Goal: find, among 9 films with (11-20) faces, a crystal whose surface energy is within 0.08 J/m² of 0.49 J/m². The surface energy of each candidate is calculated separately with MACE-MPA-0 in MACE 0.3.16. For each candidate, the mean nearest-neighbour distance is known from earlier calculations:

```
candidate           crystal structure   film  mean nearest-neighbour distance (Å)
LiInO2(11-20)                    R-3m  7.9 Å                                 2.07
FeNi(11-20)                   WC type  8.6 Å                                 2.45
HgGeSb2(11-20)                    R3m  4.5 Å                                 2.69
Al3In2Sb4As(11-20)                R3m  6.7 Å                                 2.64
CoPd(11-20)                      R-3m  7.9 Å                                 2.51
CdSnP2(11-20)                     R3m  8.5 Å                                 2.54
TaSiC2(11-20)                    P3m1  4.8 Å                                 1.88
In5AsP4(11-20)                    R3m  8.5 Å                                 2.55
NbCrC2(11-20)                   P-6m2  4.4 Å                                 2.00
```

Within films with (11-20) faces, earlier results link a larger mean nearest-neighbour distance to a lower surface energy in most cases. Candidates are chosen with this in mind.

Candidate 1, FeNi(11-20), yields 2.56 J/m². Too high. Next is HgGeSb2(11-20), whose mean nearest-neighbour distance is larger at 2.69 Å. Result: 0.19 J/m². Joining the last two results by a straight line gives a mean nearest-neighbour distance of roughly 2.66 Å. Among those left, Al3In2Sb4As(11-20) is nearest at 2.64 Å. It yields 0.40 J/m². A straight line through the last two results puts the target at a mean nearest-neighbour distance of about 2.62 Å. Of the remaining crystals, In5AsP4(11-20) comes nearest (2.55 Å) and gives 0.52 J/m². With this result the crystal in question is found, after four runs.